This search looks for the biaxial strain in the (001) plane that gives AlAs (zinc blende) a volume per atom of 23.33 Å³, with a tolerance of 0.02 Å³. All runs use PBEsol in CP2K. Runs are available only at -1, -0.5, 0, +0.5 and +1 %.

The first run, at 0 %, gives 23.44 Å³. It is known that stretching a crystal usually gives it more volume. The value so far being too high, -1 % was chosen next and gave 23.20 Å³. A linear estimate from the last two results puts the target near -0.46 %. The closest setting is -0.5 %, which gives 23.32 Å³. This is within the tolerance. The search ends after three runs.